## GaInN2 (P3m1): solving for the biaxial strain in the (11-20) plane that yields a given in-plane stress

Goal of this workflow: an in-plane stress of -9.03 GPa (within 0.80 GPa) for GaInN2 (P3m1), reached by adjusting the biaxial strain in the (11-20) plane. Each run is a PBEsol calculation in VASP. The settings available for a run are -3, -1.5, +1.5 and +3 %, and nothing in between.

To begin, we calculate at +3 %. The result is 8.49 GPa. The current result is too high. It is known that more stretching needs more tensile stress, so the search continues with -1.5 %. This gives -4.35 GPa. The last two results, joined by a straight line, point to about -3.1 %. Running at the nearest available setting, -3 %, gives -8.49 GPa. The result falls within the tolerance, which completes the search.